Using PBEsol in GPAW 26.7.0, I look for the strain along [1-100] under uniaxial stress at which the volume per atom of AlGaInSb3 (P3m1) equals 30.738 Å³, within 0.030 Å³. For this exercise, runs are possible at -2, -1, 0, +1 and +2 % only.

The first calculation is at -2 %. It gives 30.352 Å³. The current result is too low. I use the fact that stretching a crystal usually gives it more volume to choose the side, and run 0 %. The result is 30.621 Å³. The linear estimate from the last two runs is about +0.9 %. I use +1 %, the nearest available setting, which gives 30.743 Å³. This is within the tolerance of the target, so I stop here after three runs.